Which of the crystals that contain magnesium had the maximum zone-centre phonon frequency without LO shift we wanted

The question was which of 11 crystals that contain magnesium had a maximum zone-centre phonon frequency without LO shift of 939.2 cm⁻¹, within 30.0 cm⁻¹. We calculated the maximum zone-centre phonon frequency without LO shift one candidate at a time, with PBEsol in VASP. Here is the mean nearest-neighbour distance for each candidate, as known from earlier calculations.

| candidate | mean nearest-neighbour distance (Å) |
|---|---|
| Mg2ZnC3N6 (C2/m) | 1.469 |
| MgHg3Se4 (Pm) | 2.620 |
| MgCd2Te3 (Imm2) | 2.794 |
| MgS (zinc blende) | 2.446 |
| MgSe2 (Pa-3) | 2.492 |
| MgSiN2 (Pna2_1) | 1.827 |
| Mg2AlAgTe4 (I-42m) | 2.685 |
| Mg3NF3 (Pm-3m) | 2.105 |
| MgPb3 (Cu3Au type) | 3.406 |
| MgTiBi2O6 (R-3) | 2.057 |
| Mg3Ag2P2S (P4/mmm) | 2.629 |

Earlier work on crystals that contain magnesium had shown that a larger mean nearest-neighbour distance mostly meant a lower maximum zone-centre phonon frequency without LO shift, so we chose accordingly. The first candidate was MgSe2, and its maximum zone-centre phonon frequency without LO shift came out as 266.2 cm⁻¹. The value was too low. Next came MgTiBi2O6, a crystal with a smaller mean nearest-neighbour distance (2.057 Å), and it gave 685.6 cm⁻¹. We drew a straight line through the last two points, which hit the target at a mean nearest-neighbour distance of about 1.794 Å. The closest remaining candidate was MgSiN2 (1.827 Å), and it came out at 947.5 cm⁻¹. That matched the target of 939.2 cm⁻¹, and the search ended after three runs.